The target is a longitudinal speed of sound of 6.727 km/s, within 0.200 km/s. The candidates are 11 crystals that contain boron. One candidate at a time is calculated with PBEsol in the unnamed code.

The volume per atom of every candidate is known from earlier calculations. It is listed below.

| candidate | volume per atom (Å³) |
|---|---|
| Sr3BPO3 (P6_3/mmc) | 18.63 |
| Rh2B (Pnnm) | 11.74 |
| B2PN (Cm) | 8.53 |
| Al3B2AsP4 (R3m) | 17.22 |
| AlB2Sb3 (C222_1) | 21.25 |
| B4AsP3 (Cm) | 12.02 |
| Al2GaIn2B3P8 (Pm) | 17.73 |
| NbB2 (P6/mmm) | 9.10 |
| GaBAs2 (P3m1) | 17.86 |
| Pt2B (Pnnm) | 12.87 |
| GaB2SbAs2 (P3m1) | 17.90 |

Earlier results for crystals that contain boron show a trend. Those with a larger volume per atom mostly have a lower longitudinal speed of sound. This guides the choice of candidate.

The calculation for Al3B2AsP4 comes first. Its longitudinal speed of sound is 7.739 km/s.

The value is too high. The search moves to a larger volume per atom. For Sr3BPO3, with 18.63 Å³, the result is 5.377 km/s.

If the last two results are joined by a straight line, the target corresponds to a volume per atom of roughly 17.82 Å³. Among those not yet calculated, GaBAs2 (17.86 Å³) is nearest, and the result is 5.655 km/s.

The target is higher. Hence Al2GaIn2B3P8 is tried, whose volume per atom is smaller at 17.73 Å³. Its value is 6.830 km/s.

The crystal matches the target within the tolerance. No further candidates are needed.